The aim is to find the strain along [001] under uniaxial stress at which LiBiTeSe (Pmn2_1) has a volume per atom of 27.164 Å³, to within 0.030 Å³. The runs use PBEsol in VASP. The available settings are 0, +1, +2 and +3 %, and no others.

Run one is at +1 % and yields 26.964 Å³. The value so far is too low. Since stretching a crystal usually gives it more volume, the next setting to try is +2 %. It gives 27.143 Å³. Close enough to the target of 27.164 Å³. The search ends after two runs.